For Zn2SeS (P3m1), the question is which pressure brings the density to 4.616 g/cm³, within 0.007 g/cm³. Runs with PET-OMat-S in UPET settle it. We are restricted to the settings 0, 0.5, 1, 1.5 and 2 GPa, since these are the only ones for which calculations can be run.

The search starts at 0 GPa, where the calculation gives 4.583 g/cm³.

The value so far is too low. Since pressure raises the density, the next setting lies on the side that corrects this, and it is 0.5 GPa. It gives 4.620 g/cm³.

With this result inside the tolerance, the search is complete. It took two runs.

Exactly 4.616 g/cm³ would lie, by interpolation between the runs, at about 0.446 GPa.